**A search among crystals of space group C2/m for a given volume per atom**

The task is to find, among 10 crystals of space group C2/m, a crystal with a volume per atom of 10.514 Å³, within 0.300 Å³. Candidates are calculated one at a time with PBEsol in VASP.

Each candidate is listed below with its mean atomic mass, which is already known.

\begin{tabular}{lr}
\hline
candidate & mean atomic mass (u) \\
\hline
MgTa2O6 & 53.6 \\
Sc3Al2InN6 & 32.3 \\
Hf4Ta2NbC7 & 89.5 \\
Fe6Ru & 62.3 \\
Ti3Al4 & 35.9 \\
Li4MgGeO4 & 18.9 \\
Hf2SiGeO8 & 48.8 \\
Ti2V2CN & 37.3 \\
TiSi3O8 & 21.7 \\
Pd3Bi2Se2 & 127.9 \\
\hline
\end{tabular}

As a guide, earlier data on crystals of space group C2/m show that the volume per atom is mostly larger for those whose mean atomic mass is higher.

1. First, TiSi3O8 is calculated. Its volume per atom is 8.469 Å³.
2. The value lies below the target, so Ti2V2CN, whose mean atomic mass is higher at 37.3 u, is calculated next. It gives 11.464 Å³.
3. A straight line through the last two results puts the target at a mean atomic mass of about 32.4 u. Of the remaining candidates, Sc3Al2InN6 comes nearest (32.3 u) and gives 10.590 Å³.

This crystal therefore meets the criterion, and the search stops after three runs.